Among 11 crystals of space group C222 that contain tin, I looked for a density of states near the Fermi level of 0.481 states/eV per atom to within 0.005 states/eV per atom, calculating one candidate at a time with PBE in VASP.

I started from the known mean atomic mass of each candidate:

```
candidate  mean atomic mass (u)
PdPtSn8                  125.12
AuPdSn8                  125.31
ZnCoSn8                  107.40
AuPtSn8                  134.17
CuAgSn8                  112.11
CuAuSn8                  121.02
ZnPtSn8                  121.01
Cr2MoSn6                 101.36
CuPdSn8                  111.96
ZnNiSn8                  107.38
ZnFeSn8                  107.09
```

Among crystals of space group C222 that contain tin, earlier results suggest that a higher mean atomic mass mostly goes with a lower density of states near the Fermi level. That gave me a way to choose.

First up is Cr2MoSn6, with a density of states near the Fermi level of 0.738 states/eV per atom. That is too high, so next comes a crystal with a higher mean atomic mass: PdPtSn8, with 125.12 u. It gives 0.352 states/eV per atom. By a straight line through the last two points, the target should lie at a mean atomic mass near 117.18 u. I chose ZnPtSn8 (121.01 u) and got 0.481 states/eV per atom. With this, the search is over: this crystal is the one I was after.